Our target is a density of 6.09 g/cm³ for Tl2SiF6 (Fm-3m), within 0.01 g/cm³, and the setting to vary is the biaxial strain in the (111) plane. Each run is a rev-vdW-DF2 calculation in CP2K 2026.2. Only certain settings are open to the calculations here, namely -3, -2, -1 and 0 %.

Starting at 0 %, we obtain 5.91 g/cm³.

At this point the value is too low. It is well established that stretching a crystal usually lowers its density, so -2 % is the sensible next step. It gives 6.06 g/cm³.

That moved in the right direction but fell short, so we go further, to -3 %, and get 6.09 g/cm³.

That is within the tolerance, so the search stops here.